### Searching films with (11-20) faces for a chosen ionisation energy

The goal was to find, among 8 films with (11-20) faces, a crystal with an ionisation energy of 4.392 eV, give or take 0.040 eV. Candidates were calculated one by one with LDA in PySCF 2.15.1. Before these calculations, the crystal structures had been relaxed with r2SCAN. Below are the candidates together with their band gap, as found in earlier calculations.

| candidate | crystal structure | film | band gap (eV) |
|---|---|---|---|
| PdTeSe(11-20) | P3m1 | 3.9 Å | 0.55 |
| Cd2TeSe(11-20) | P3m1 | 6.7 Å | 1.61 |
| In4CdSb4S(11-20) | R3m | 9.1 Å | 0.85 |
| Ba2TlPCl2(11-20) | P-6m2 | 4.4 Å | 0.40 |
| GeTe(11-20) | R3m | 4.2 Å | 0.62 |
| KBiS2(11-20) | R-3m | 6.1 Å | 0.74 |
| InBiTe2(11-20) | R-3m | 4.5 Å | 0.56 |
| KInS2(11-20) | R-3m | 7.8 Å | 2.21 |

Among films with (11-20) faces, a larger band gap had mostly gone together with a higher ionisation energy in earlier results. The search made use of this.

The first candidate was Cd2TeSe(11-20), with an ionisation energy of 5.811 eV. That was too high, so the next candidate had a smaller band gap: Ba2TlPCl2(11-20), with 0.40 eV. It gave 3.240 eV. The last two points, on a straight line, placed the target at a band gap of about 0.94 eV. Among those left, In4CdSb4S(11-20) with 0.85 eV came closest. Its result was 4.921 eV. Fitting a straight line to the two latest results gave a band gap of about 0.71 eV. The nearest remaining candidate, KBiS2(11-20) with 0.74 eV, yielded 4.391 eV. The match was close enough to 4.392 eV, and the search among the crystals ended with this one.